Out of 9 crystals that contain oxygen, we wanted the one whose Debye temperature is 656 K, give or take 10 K. Each candidate was calculated in turn with revPBE, using the unnamed plane-wave code. The table below lists the mean nearest-neighbour distance for each candidate, as known from earlier calculations.

```
candidate          structure  mean nearest-neighbour distance (Å)
AlSbO3      cubic perovskite                               2.0467
TaAlPb2O6              Fm-3m                               2.1399
AlRuO3      cubic perovskite                               2.0205
Li3AlGa2O6              C2/m                               2.0176
BaBe3O4                P-62c                               1.7508
AlBiO3      cubic perovskite                               2.0659
BaTaAlPbO6             F-43m                               2.1602
Li3Al2GaO6              C2/m                               1.9974
ScAlO3      cubic perovskite                               1.9854
```

Earlier results for crystals that contain oxygen show that those with a larger mean nearest-neighbour distance mostly have a lower Debye temperature. That gives a sensible way to choose which candidate to try. I started with Li3Al2GaO6, which gives 745 K. That is too high, so the next candidate should have a larger mean nearest-neighbour distance: AlBiO3, with a mean nearest-neighbour distance of 2.0659 Å. It gives 532 K. From a linear estimate based on the last two results, a mean nearest-neighbour distance of about 2.0260 Å is needed. Among the remaining crystals AlRuO3, at 2.0205 Å, is nearest to that. It gives 589 K. This is less than the target, which points toward a smaller mean nearest-neighbour distance. Li3AlGa2O6, with 2.0176 Å, gives 655 K. This crystal is the answer, since its result is within the tolerance of the target.